### Identifying a crystal of suitable shear modulus among crystals that contain lithium

The search covers 10 crystals that contain lithium and seeks a shear modulus of 100 GPa, within 3 GPa. The shear modulus of each candidate is calculated separately with r2SCAN in the unnamed plane-wave code.

Earlier calculations give the volume per atom of each candidate, listed in the following table.

<table>
<tr><th>candidate</th><th>structure</th><th>volume per atom (Å³)</th></tr>
<tr><td>LiCoO2</td><td>R-3m</td><td>7.9</td></tr>
<tr><td>Li2MgAg</td><td>P4/mmm</td><td>17.7</td></tr>
<tr><td>LiAl2Co</td><td>Heusler</td><td>12.3</td></tr>
<tr><td>Na4LiH5</td><td>I4/mmm</td><td>12.8</td></tr>
<tr><td>NaLi2TlTe3</td><td>P4/mmm</td><td>32.3</td></tr>
<tr><td>LiCo2Sn</td><td>Heusler</td><td>12.7</td></tr>
<tr><td>LiTaNbAgO6</td><td>R3</td><td>11.6</td></tr>
<tr><td>LiBiTe2</td><td>R-3m</td><td>29.9</td></tr>
<tr><td>LiCu2</td><td>P6/mmm</td><td>12.3</td></tr>
<tr><td>LiCd3</td><td>Cu3Au type</td><td>20.0</td></tr>
</table>

Within crystals that contain lithium, earlier results link a larger volume per atom to a smaller value of shear modulus in most cases. The candidates are chosen accordingly. The search starts with LiAl2Co, whose shear modulus comes out as 78 GPa. To raise the value, the next candidate is LiCoO2, with a smaller volume per atom of 7.9 Å³. Its result is 102 GPa. With this result the search for a crystal matching 100 GPa is complete.